### Crystals of space group I-4: selection by effective hole mass

Which of 11 crystals of space group I-4 has an effective hole mass of 1.703 mₑ, within 0.080 mₑ? To answer this, the effective hole mass is computed with PBE, using Quantum ESPRESSO 7.5, for one candidate at a time.

Values of the minimum direct gap for the candidates are known from earlier calculations and are collected below.

```
candidate   minimum direct gap (eV)
Cu2SiPbSe4                    1.097
MgZnCd2S4                     1.735
LaTaSi2O8                     3.202
MgZnCd2Se4                    1.099
BeCdSi2P4                     1.445
MgZnCd2Te4                    1.092
LiCdPO4                       3.807
La4ZnHgSe8                    1.448
Ca2WMoO8                      3.616
Si5GeC4                       1.056
TiSiO4                        4.294
```

For crystals of space group I-4, earlier results show a general trend: where the minimum direct gap is larger, the effective hole mass is mostly larger. This trend guides the choice.

1. For the first candidate, MgZnCd2Te4, the calculated effective hole mass is 0.223 mₑ.
2. The result lies below the target, so the search turns to LaTaSi2O8, whose minimum direct gap of 3.202 eV is larger. Its calculated value is 1.269 mₑ.
3. Drawing a straight line through the two most recent results points to a minimum direct gap near 4.077 eV. Among the crystals left, TiSiO4, at 4.294 eV, is nearest, and its result is 1.678 mₑ.

This crystal meets the target of 1.703 mₑ within the tolerance, and the search ends after three runs.